**Crystals with the zinc-blende structure screened for a given Young's modulus**

Calculations with SevenNet-l3i5 in SevenNet were run one candidate at a time to find which of 12 crystals with the zinc-blende structure had a Young's modulus of 100.39 GPa, within 4.00 GPa.

Before the search began, we collected the mean nearest-neighbour distance of each candidate from earlier calculations, as shown in the table.

```
candidate  mean nearest-neighbour distance (Å)
InP                                      2.579
AlP                                      2.382
ZnTe                                     2.679
GePb                                     2.792
InSb                                     2.877
ScN                                      2.120
SnC                                      2.204
TaC                                      2.094
BP                                       1.968
AlAs                                     2.483
SiGe                                     2.422
ZnO                                      2.004
```

Previous results for crystals with the zinc-blende structure pointed to a lower Young's modulus in those with a larger mean nearest-neighbour distance, and this served as the guide for the search.

1. The search began with InP. Its Young's modulus was calculated as 94.54 GPa.
2. Since the value was too low, the next candidate had a smaller mean nearest-neighbour distance. This was AlAs, with a mean nearest-neighbour distance of 2.483 Å, and it gave 80.51 GPa.
3. AlAs did not follow the rule of thumb, and its result ended further from the target. The mean nearest-neighbour distance therefore did not fully decide the outcome, and we carried on. Because the last result was too low, SiGe, with a smaller mean nearest-neighbour distance of 2.422 Å, was calculated next and gave 102.38 GPa.

This crystal met the requirement, and no further candidates were checked.